We screen 14 crystals of space group R-3m that contain sulfur for a maximum zone-centre phonon frequency without LO shift of 236.94 cm⁻¹, allowing 7.00 cm⁻¹, with sequential PET-OMat-S calculations in UPET 0.3.1.

We list the known mean atomic mass of the candidates below.

```json
[
  {"candidate": "Hf2Ni3S2", "mean atomic mass (u)": 85.31},
  {"candidate": "Sn2SeS", "mean atomic mass (u)": 87.11},
  {"candidate": "Pb8Te4SeS3", "mean atomic mass (u)": 146.45},
  {"candidate": "Cd5Se4S", "mean atomic mass (u)": 91.00},
  {"candidate": "NaCrS2", "mean atomic mass (u)": 34.78},
  {"candidate": "Pb2TeS", "mean atomic mass (u)": 143.51},
  {"candidate": "NaVS2", "mean atomic mass (u)": 34.51},
  {"candidate": "Pb2SeS", "mean atomic mass (u)": 131.36},
  {"candidate": "Ge2Pb3S5", "mean atomic mass (u)": 92.72},
  {"candidate": "Cu2SO", "mean atomic mass (u)": 43.79},
  {"candidate": "RbLaS2", "mean atomic mass (u)": 72.12},
  {"candidate": "AuBiS2", "mean atomic mass (u)": 117.52},
  {"candidate": "Co3PtSnS2", "mean atomic mass (u)": 79.24},
  {"candidate": "Ge8Te4SeS3", "mean atomic mass (u)": 79.16}
]
```

The choice of candidates follows a trend seen in earlier results for crystals of space group R-3m that contain sulfur. In these, a higher mean atomic mass usually comes with a lower maximum zone-centre phonon frequency without LO shift.

For Sn2SeS, the first candidate, the calculation gives 169.55 cm⁻¹.

A lower mean atomic mass should raise the result, so we calculate Cu2SO, with 43.79 u, and find 311.77 cm⁻¹.

A straight line through the last two results puts the target at a mean atomic mass of about 66.58 u. Of the remaining candidates, RbLaS2 comes closest (72.12 u) and gives 234.06 cm⁻¹.

The crystal thus meets the target of 236.94 cm⁻¹, and no further candidate is needed.